This section searches 16 crystals of three elements for a density of 2.25 g/cm³, with a tolerance of 0.30 g/cm³. The calculations use LDA in GPAW and proceed candidate by candidate. The following table gives the known mean atomic mass of each candidate.

```
candidate  structure  mean atomic mass (u)
Zr3SiO8         R-3m                 35.81
Al4As3P         Amm2                 45.46
Al2NiPt       P4/mmm                 76.93
Cu3AsSe4       I-42m                 72.68
ZrHf3Se8        C2/m                104.87
Ta3Ag3Sn2       P4mm                137.98
InAlSb2         P3m1                 96.33
Ga3InP4        I-42m                 55.99
Al2NiCu        P-6m2                 44.05
Hf3Ge3N8          Pm                 61.82
Sc3Fe2Si3       Cmcm                 41.35
Si3SnO8          R3m                 27.58
SnSiO4            C2                 35.13
Cd3SeS2         P3m1                 80.05
HfVSi2        Pmn2_1                 71.40
BaHgBi         P-6m2                182.30
```

The choice is guided by a trend seen in earlier results for crystals of three elements. In these, the density is mostly higher where the mean atomic mass is higher.

We begin with Al2NiPt, which gives 9.94 g/cm³.

Too high a result points to a crystal with a lower mean atomic mass. The choice is Si3SnO8, with 27.58 u. It yields 2.38 g/cm³.

This meets the target of 2.25 g/cm³ within the tolerance. The crystal sought has been found after two runs.